**Search for a specified surface energy among films that contain indium**

Among 8 films that contain indium, a crystal with a surface energy of 0.99 J/m² within 0.03 J/m² is sought. The surface energy is obtained for one candidate after another from PBE calculations in Quantum ESPRESSO. Earlier calculations provide the mean nearest-neighbour distance for each candidate. These values are given in the following table.

| candidate | crystal structure | film | mean nearest-neighbour distance (Å) |
|---|---|---|---|
| InGaZnO4(11-20) | R3m | 5.0 Å | 1.9547 |
| In4AuIr(11-20) | R-3m | 6.9 Å | 2.7441 |
| Ba2InBi(110) | Amm2 | 5.4 Å | 3.3822 |
| ScInN2(010) | Cmmm | 11.5 Å | 2.2355 |
| GaInAsP(11-20) | P3m1 | 8.3 Å | 2.4390 |
| Al2GaInN4(11-20) | P3m1 | 8.1 Å | 1.9030 |
| Ga2In3As5(010) | Cm | 8.5 Å | 2.5515 |
| AlInCu2Se4(11-20) | P-3m1 | 7.9 Å | 2.3752 |

For films that contain indium, earlier results indicate that the surface energy is mostly lower where the mean nearest-neighbour distance is larger. This trend is used to select the next candidate.

A first calculation, for AlInCu2Se4(11-20), gives 0.03 J/m².

With the result too low, a candidate with a smaller mean nearest-neighbour distance is selected, namely Al2GaInN4(11-20) at 1.9030 Å. It yields 1.50 J/m².

A linear estimate from the last two results places the target near a mean nearest-neighbour distance of 2.0668 Å. The closest remaining candidate is InGaZnO4(11-20), at 1.9547 Å. Its result is 1.05 J/m².

To lower the result, the next crystal has a larger mean nearest-neighbour distance: ScInN2(010), at 2.2355 Å. Its calculation gives 0.91 J/m².

The search is closed without a match. Based on the results obtained and the rule used to guide the search, the desired crystal should have a mean nearest-neighbour distance between 1.9547 Å and 2.2355 Å, but none of the remaining candidates falls in that range. The closest result was that of InGaZnO4(11-20), at 1.05 J/m².